At which pressure does the volume per atom of Pb2TeSe (R-3m) come to 32.0 Å³, within a tolerance of 0.1 Å³? To answer this, a series of PET-MAD-S 1.6 calculations was run in UPET. Calculations are available only at 0, 0.5, 1 and 2 GPa, so the answer can be given only in terms of these settings.

At 0 GPa, the initial run produces 32.4 Å³.

It is established that pressure lowers the volume per atom. As the value found up to this point is too high, the search continued at 0.5 GPa, where the calculation gave 32.0 Å³.

No further calculation is required, as this result already lies within the tolerance.